## Which biaxial strain in the (001) plane gives Na2Mg3P2S (P4/mmm) the mean nearest-neighbour distance I wanted

To find the biaxial strain in the (001) plane that brings the mean nearest-neighbour distance of Na2Mg3P2S (P4/mmm) to 2.615 Å (within 0.001 Å), I ran a series of SevenNet-0 calculations in SevenNet. For this I'm restricted to runs at -2.4, -1.6, -0.8 and 0 %.

At 0 % the first calculation gives 2.634 Å. At this point the value is too high. Since stretching a crystal usually moves its atoms apart, I moved to -0.8 %, which gave 2.625 Å. A straight line through the last two runs reaches the target at about -1.69 %. The nearest setting I can use is -1.6 %, which gives 2.615 Å. So -1.6 % does it, with 2.615 Å, close enough to 2.615 Å. It took three runs.